Using MACE-MPA-0 in MACE, we search 8 crystals that contain tellurium for one with a density of 7.10 g/cm³, allowing a deviation of 0.10 g/cm³. Candidates are calculated one at a time. The table below lists the mean atomic mass of each candidate, which is already known.

| candidate | structure | mean atomic mass (u) |
|---|---|---|
| Mg2ZnHgTe4 | I-42m | 103.12 |
| SnPbTe2 | R-3m | 145.28 |
| Li3TlTe3 | Pm-3m | 86.86 |
| BaSnTeO2 | P4/mmm | 83.13 |
| Li3TaTe2Se2 | Cmm2 | 76.86 |
| Hg6TeSe4S | P3m1 | 139.92 |
| Mg4Te2SeS | P4mm | 57.93 |
| CuSbTe2 | R-3m | 110.13 |

In earlier results for crystals that contain tellurium, the mean atomic mass and the density mostly rise together, so a higher mean atomic mass points to a higher density. This guides the choice.

A first calculation for Mg2ZnHgTe4 gives 5.03 g/cm³. That is too low. Moving to a higher mean atomic mass, we take SnPbTe2, whose mean atomic mass is 145.28 u. Its result is 7.07 g/cm³. Since this is close enough to 7.10 g/cm³, we have found the crystal and stop here after two runs.